**Selecting one of the crystals that contain sulfur by its effective hole mass**

Which of 10 crystals that contain sulfur reaches an effective hole mass of 0.503 mₑ, within 0.020 mₑ? To answer this, I computed the effective hole mass of one candidate at a time with PBE+rVV10L in VASP. The structures used here had been relaxed with PBEsol in advance. The following table gives the previously calculated band gap for each candidate.

```
candidate   structure  band gap (eV)
PbS2O5         P2_1/c           3.66
Zn2GaCuS4       I-42m           1.35
BeCd5Se3S3       P3m1           0.65
CdPbSeS           R3m           1.23
MgInS2I          P2/m           1.01
ZnCd5Se3S3       P3m1           0.62
BeCdSeS           R3m           1.11
Pb2SeS           P3m1           1.10
Zr3HfS8          C2/c           0.86
MgCd5Se3S3       P3m1           0.74
```

The choice of candidates was guided by earlier results for crystals that contain sulfur, in which a larger band gap was mostly accompanied by a larger effective hole mass. The search opened with Zr3HfS8, which yielded 0.326 mₑ. The value falls short of the target. I therefore chose a candidate with a larger band gap, namely CdPbSeS (1.23 eV), and obtained 0.776 mₑ. Drawing a straight line through the two most recent points, I expect the target at a band gap of roughly 1.01 eV. I therefore calculated MgInS2I, whose band gap of 1.01 eV is the closest left, and obtained 0.489 mₑ. The crystal thus meets the criterion, and the search was complete after three runs.